## Target minimum optical phonon frequency among crystals of space group I-42m

Which of 16 crystals of space group I-42m has a minimum optical phonon frequency of 45.8 cm⁻¹, within 2.0 cm⁻¹? The minimum optical phonon frequency is calculated with PET-OMAD-S in UPET, one candidate at a time. Already known for all candidates is the mean atomic mass:

| candidate | mean atomic mass (u) |
|---|---|
| Cs2HgSnTe4 | 136.9 |
| ZrZnCu2S4 | 51.5 |
| ZnCu2PbS4 | 66.0 |
| Ga4GeSn3 | 88.5 |
| AlIn3As4 | 83.9 |
| In4BiP3 | 95.1 |
| Mg2GaAgTe4 | 92.1 |
| CdAg2SiSe4 | 84.0 |
| InCd2AgSe4 | 95.4 |
| Cu2ZnSnS4 | 54.9 |
| Li2ZnSnS4 | 40.8 |
| HfCu4S4 | 62.3 |
| In4SbP3 | 84.2 |
| GaAl3N4 | 25.8 |
| Mg2AlCuSe4 | 56.9 |
| In4SbAsP2 | 89.7 |

In earlier results for crystals of space group I-42m, the minimum optical phonon frequency is mostly lower where the mean atomic mass is higher. Candidates are chosen accordingly.

1. For Cu2ZnSnS4, the first candidate, the minimum optical phonon frequency is 72.8 cm⁻¹.
2. To bring the value down, ZnCu2PbS4 with a higher mean atomic mass (66.0 u) is calculated next: 69.9 cm⁻¹.
3. The result is too high, so AlIn3As4 follows, with a higher mean atomic mass of 83.9 u. It yields 51.6 cm⁻¹.
4. By a straight line through the last two results, the target lies at a mean atomic mass of about 89.6 u. In4SbAsP2 (89.7 u) is nearest and yields 52.9 cm⁻¹.
5. With In4SbAsP2, the result moves away from the target despite its mean atomic mass. The search proceeds. Since the value is too high, the search moves to a higher mean atomic mass: In4BiP3 (95.1 u), giving 45.0 cm⁻¹.

The value falls inside the tolerance, so the search stops with this crystal.